Locating a desired maximum zone-centre phonon frequency without LO shift among crystals that contain titanium

Among 12 crystals that contain titanium, we searched for one with a maximum zone-centre phonon frequency without LO shift of 264 cm⁻¹, within 30 cm⁻¹, calculating the maximum zone-centre phonon frequency without LO shift with MACE-MPA-0 in MACE 0.3.16 for one candidate at a time.

For all candidates, the mean atomic mass was available beforehand and is listed below.

```
candidate            mean atomic mass (u)
TiNb3O8 (Cmmm)                      37.88
Ti2Ni2SiGe (Pmn2_1)                 52.31
CaTi2SnO6 (P4/mmm)                  35.05
TiPdRuSi6 (P3m1)                    47.10
Mg4HfTiO8 (C2/m)                    32.25
TiGe2O6 (C222)                      32.12
TiPtSi2 (P4/mmm)                    74.78
Ti3V3Al2C4 (P3m1)                   33.20
TiTa2Ru3 (P4/mmm)                  118.83
TiGaCo2 (P4/mmm)                    58.86
HfTiFe2H2 (Amm2)                    56.68
YTi2TaO8 (I-4m2)                    41.13
```

For crystals that contain titanium, earlier results indicated that the maximum zone-centre phonon frequency without LO shift was mostly lower when the mean atomic mass was higher. The choice of candidates followed this trend. For CaTi2SnO6, calculated first, the maximum zone-centre phonon frequency without LO shift came out as 738 cm⁻¹. The value lay above the target, and the search moved to a higher mean atomic mass. The candidate TiPtSi2, with a mean atomic mass of 74.78 u, gave 231 cm⁻¹. As the result was too low, HfTiFe2H2 followed, with a lower mean atomic mass of 56.68 u. It gave 1098 cm⁻¹. To lower the result, we selected TiGaCo2, whose mean atomic mass of 58.86 u was higher, and obtained 255 cm⁻¹. This crystal was therefore identified as the one sought, and the search ended after four runs.